In this exercise we ask at which biaxial strain in the (001) plane the density of BaSrAl7Ge (P4mm) reaches 3.45 g/cm³, within 0.01 g/cm³. We answer it with PET-OMat-S calculations in UPET 0.3.1. Only the settings 0, +1, +2 and +3 % are open to us, so we work with these.

At 0 %, the first calculation gives 3.53 g/cm³. The current value is too high, and stretching a crystal usually lowers its density. Both together point to +1 % as the next setting. Running it gives 3.49 g/cm³.

From the last two results, a straight line suggests about +2.0 %. So we try +2 %, the nearest available setting. The result is 3.45 g/cm³. This is within the tolerance, so the search ends here.